Sought is the crystal among 11 crystals that contain nickel with a mean nearest-neighbour distance of 2.3514 Å, within 0.0200 Å. The mean nearest-neighbour distance is calculated one candidate at a time with r2SCAN in VASP.

The candidates are listed with their known mean atomic mass.

```
candidate                  mean atomic mass (u)
TiAlNiRu (P4mm)                            58.7
ScNi2Pt3 (Cmmm)                           124.6
NiRuSi4 (P4/mmm)                           45.4
Ni3IrSi8 (P4/mmm)                          49.4
Co2NiIrSi8 (C2/m)                          49.5
Al3Ni4Sn (Im-3m)                           54.3
FeNi6Sn (P4/mmm)                           65.8
Co2NiRuSi8 (Pmmm)                          41.9
NiPdO2 (R-3m)                              49.3
CoNi4Si10 (Immm)                           38.3
NiBiO3 (cubic perovskite)                  63.1
```

The choice is guided by a trend seen in earlier results for crystals that contain nickel: the mean atomic mass and the mean nearest-neighbour distance mostly rise together. The search starts with FeNi6Sn, for which 2.4997 Å is obtained. Since the value is too high, Ni3IrSi8 is calculated next for its lower mean atomic mass of 49.4 u. The result is 2.3434 Å. This crystal is therefore the one that was sought, and the search ends.